Among 10 crystals of space group I-42m, one with a band gap of 4.934 eV within 0.200 eV is sought. HSEsol calculations in VASP 6.6.1, one candidate at a time. The structures used had been relaxed with PBE. Each candidate with its mean atomic mass, known beforehand:

| candidate | mean atomic mass (u) |
|---|---|
| HfSn3O8 | 55.22 |
| Cu2ZnSnSe4 | 78.38 |
| K2Li2HfTiN4 | 37.45 |
| LaLuAl2O6 | 46.38 |
| MnAl2Te4 | 88.47 |
| AlGaAg2S4 | 55.09 |
| LaAl2BiO6 | 49.78 |
| In2CdSe4 | 93.99 |
| TiCdCu2Te4 | 99.72 |
| CsRbHf2Cu2N4 | 75.85 |

Among crystals of space group I-42m, those with a higher mean atomic mass have mostly had a smaller band gap in earlier results, which guides the search. For In2CdSe4, the first candidate, band gap is 1.484 eV. Since the result falls short, the next pick has a lower mean atomic mass: AlGaAg2S4 at 55.09 u, yielding 1.942 eV. Below the target, so a lower mean atomic mass is tried next. LaLuAl2O6, at 46.38 u, gives 5.319 eV. A straight line through the last two results puts the target at a mean atomic mass of about 47.37 u. Nearest among those left is LaAl2BiO6 (49.78 u), giving 3.612 eV. After four runs, the search stops without a result. Its rule and the values found so far call for a mean atomic mass between 46.38 u and 49.78 u, and no candidate left to try lies in that range. The closest value, 5.319 eV, belongs to LaLuAl2O6.